Screening crystals of four elements for a target mean nearest-neighbour distance

The aim is to find which of 15 crystals of four elements has a mean nearest-neighbour distance of 1.675 Å, within 0.040 Å. The mean nearest-neighbour distance is calculated with PBEsol in VASP 6.6.1, one candidate at a time. Each candidate's mean atomic mass, which is already available, is given in the table below.

```
candidate,structure,mean atomic mass (u)
Si2Ge4SnPb,I-4,84.07
Pd4TeSe3S4,P1,76.54
Li2HIO,Pnma,31.56
WMo4As4P,Cm,89.83
KLaCo2O6,P4/mmm,39.19
Al3GaIn3As7,R3m,72.83
CrOsSb3As,Pm,113.74
ZrSi2GeO8,P1,29.00
FeNiBi2O6,R3,62.85
YHf2TaO8,I-4,62.90
BiSb3Te4Se2,Imm2,124.26
La2AlFeO6,I4/m,45.66
Ta2VWC2,P3m1,103.45
CoNiRuGe6,P3m1,72.72
Ca2SiGeN4,I-4,29.61
```

Previous work on crystals of four elements indicates that a higher mean atomic mass usually accompanies a larger mean nearest-neighbour distance. This relation helps decide which candidate to try next.

The first calculation, for Si2Ge4SnPb, yields a mean nearest-neighbour distance of 2.482 Å.

The value is above the target. The next candidate therefore has a lower mean atomic mass: Ca2SiGeN4, at 29.61 u, gives 1.936 Å.

To bring the value down toward the target, we move to a lower mean atomic mass with ZrSi2GeO8, whose mean atomic mass is 29.00 u. Its result is 1.677 Å.

This is the crystal the search was looking for, so no further candidates need to be checked.